Which share of Se replaced by Te gives ZnCd3Se4 (P-43m) the density we want?

The task is to find the share of Se replaced by Te at which ZnCd3Se4 (P-43m) has a density of 5.303 g/cm³, within 0.020 g/cm³. I use SevenNet-0 in SevenNet for the calculations. For this exercise, runs are possible at 0, 25, 50, 75 and 100 % only.

I begin with 100 %, which yields 5.476 g/cm³. Because the first setting was already the last one available in its direction, a value that is too high leaves me with one side to search. I pick 75 % and obtain 5.451 g/cm³. I keep going the same way, to 25 %, since the last step was right but too short. It yields 5.353 g/cm³. That step was in the right direction, though too small. At 0 %, further along, I get 5.271 g/cm³. The target of 5.303 g/cm³ falls between the results of the neighbouring settings 0 % and 25 %, and neither lies within the tolerance. So I end without a match and note 0 % as the closest, with 5.271 g/cm³. Drawing a straight line between the two results, I estimate about 10 %.